## A search for a set mean nearest-neighbour distance across crystals of three elements

The task is to find which of 13 crystals of three elements has a mean nearest-neighbour distance of 2.423 Å, within 0.030 Å. We calculate the mean nearest-neighbour distance one candidate at a time with PBEsol in VASP. Below, the table shows the mean atomic mass already available for all candidates.

```
candidate  structure  mean atomic mass (u)
SiGeSn2         Fmm2                    85
Mg8Te7Se        Pmm2                    73
Ba2Pd5Pt5       Cmmm                   149
AlIn3Sb4        Pmmm                   107
Hf2CO6          C222                    52
Zn6Bi3As        R-3m                   109
LaGdP12        Fm-3m                    48
Nb3NiSi4          Pm                    56
CoNi3Sn4        P2/m                    89
PdPtGe2         P4mm                   112
ScCo2Si2      I4/mmm                    44
CrSiPb            C2                    96
Hf2Ti3N5        C2/m                    57
```

Among crystals of three elements, those with a higher mean atomic mass mostly have a larger mean nearest-neighbour distance, according to earlier results. We use this to choose the next candidate. The first candidate is CoNi3Sn4, with a mean nearest-neighbour distance of 2.548 Å. That is too high, so the next candidate has a lower mean atomic mass: Mg8Te7Se, at 73 u. It gives 2.734 Å. The result for Mg8Te7Se moves away from the target, against the rule of thumb, so mean atomic mass is not the only factor. The search continues. To bring the value down, we pick a crystal with a lower mean atomic mass, ScCo2Si2 at 44 u. It gives 2.352 Å. Fitting a straight line to the last two points gives a mean atomic mass of roughly 49 u. Of the remaining crystals, LaGdP12 comes closest at 48 u. It yields 2.347 Å. LaGdP12 breaks the rule of thumb and moves the value away from the target. Other factors besides mean atomic mass clearly matter, so the search proceeds. To raise the value, we pick a crystal with a higher mean atomic mass, Nb3NiSi4 at 56 u. It gives 2.414 Å. That result matches the target within the tolerance, and this crystal is the one the search looks for.